Among 13 crystals of three elements, one with a bulk modulus of 100 GPa, within 6 GPa, is sought. Each candidate gets its own r2SCAN calculation in the unnamed plane-wave code. Known mean nearest-neighbour distance of the candidates, taken from earlier calculations:

| candidate | mean nearest-neighbour distance (Å) |
|---|---|
| TiTaSi4 (F222) | 2.5324 |
| VMoN2 (P-6m2) | 2.1027 |
| Ga2In5N7 (R3m) | 2.0634 |
| GdSiO (R-3m) | 2.3223 |
| SrTiO3 (R3m) | 2.0652 |
| Si4SnC5 (P3m1) | 1.9008 |
| ZnCdO2 (Cm) | 2.0214 |
| Si3Sn3N8 (Imm2) | 1.8980 |
| Y3InN (Pm-3m) | 2.6042 |
| BaTiS3 (cubic perovskite) | 2.6095 |
| CdBiO3 (R3) | 2.1737 |
| Lu2SeS (P4/mmm) | 2.7442 |
| In2SbAs (Pmm2) | 2.7066 |

In crystals of three elements, mean nearest-neighbour distance is a useful guide, since earlier results mostly pair a larger mean nearest-neighbour distance with a lower bulk modulus. The first candidate is Si4SnC5. Its bulk modulus comes out as 202 GPa. Since the value is too high, CdBiO3 is tried next for its larger mean nearest-neighbour distance of 2.1737 Å. It gives 117 GPa. Linear estimate from the last two results: a mean nearest-neighbour distance of about 2.2283 Å. Next is GdSiO (2.3223 Å), the closest left, with 109 GPa. The last two results give a linear estimate of about 2.4895 Å for the mean nearest-neighbour distance. Among the remaining crystals TiTaSi4 is closest, at 2.5324 Å. It gives 170 GPa. Against the rule of thumb, TiTaSi4 moved the result away from the target. So the mean nearest-neighbour distance is not the only factor. Searching on. Since the value is too high, Lu2SeS is tried next for its larger mean nearest-neighbour distance of 2.7442 Å. It gives 101 GPa. This is the crystal sought, and the search ends.